## Finding the pressure that gives ZnPb2S3 (P-3m1) a target mean nearest-neighbour distance

We determine, through calculations with MACE-MPA-0 in MACE, the pressure at which the mean nearest-neighbour distance of ZnPb2S3 (P-3m1) equals 2.823 Å within 0.002 Å. Only the settings 0, 0.5, 1, 1.5 and 2 GPa were available for the calculations, and any answer must be drawn from them.

We begin at 2 GPa, which yields 2.800 Å. The value so far was too low. Because pressure usually brings the atoms closer together, the next run used 1 GPa, which gave 2.814 Å. The straight line through the two latest points crosses the target at about 0.36 GPa, and the nearest available setting, 0.5 GPa, yields 2.822 Å. The value is therefore acceptable, and the search concludes after three runs in total.